## Setting biaxial strain in the (010) plane for a target volume per atom in HfTiSi2O8 (Pmmm)

Which biaxial strain in the (010) plane gives HfTiSi2O8 (Pmmm) a volume per atom of 9.71 Å³? The tolerance is 0.04 Å³. Runs with PBEsol in VASP settle this. Runs are available only at the following settings: -4.5, -3, -1.5 and 0 %.

A first calculation at −3 % yields 9.26 Å³.

The value so far is too low. It is known that stretching a crystal usually gives it more volume. The next setting is chosen on the side this points to. That setting is −1.5 %. It gives 9.49 Å³.

Drawing a straight line through the last two results gives about −0.1 %. The closest setting available is 0 %. It yields 9.73 Å³.

This lies within the tolerance, and the search ends.